Calculations with r2SCAN in the unnamed code, made for one candidate at a time, are to find which of 14 crystals that contain aluminium has a transverse speed of sound of 3.809 km/s, within 0.100 km/s. For all candidates, the mean atomic mass is known beforehand. It is listed below.

| candidate | mean atomic mass (u) |
|---|---|
| AlGaAu (half-Heusler) | 98 |
| Al10WMo (P312) | 46 |
| LuAl3O6 (R3) | 35 |
| LiAl2Co (Heusler) | 30 |
| Al5CuWMo (P4/mmm) | 60 |
| AlCd2Cu5 (I4/mmm) | 71 |
| Al4Ni3Ru (P4/mmm) | 48 |
| TiAlIr2 (P4/mmm) | 115 |
| ZnAlPSe (R3m) | 51 |
| Al2HgTe4 (P-42m) | 109 |
| AlCuAg (P3m1) | 66 |
| ScAlO3 (R32) | 24 |
| Al2In2Sb3As (Amm2) | 90 |
| TaAlPt2 (P4/mmm) | 150 |

Since earlier results for crystals that contain aluminium mostly pair a higher mean atomic mass with a lower transverse speed of sound, the candidates are chosen accordingly. For Al2In2Sb3As, the first candidate, the calculated transverse speed of sound is 2.402 km/s. The value falls short of the target, so the search moves to a lower mean atomic mass, taking Al4Ni3Ru (48 u). Its result is 3.953 km/s. A straight line through the last two results suggests a mean atomic mass near 52 u. ZnAlPSe, at 51 u, is the nearest remaining candidate and yields 3.235 km/s. After three runs, the search closes without a crystal of the required kind. The rule applied throughout, together with the values obtained, points to a mean atomic mass between 48 u and 51 u, yet no remaining candidate lies in that range. Of the computed crystals, Al4Ni3Ru comes nearest, with 3.953 km/s.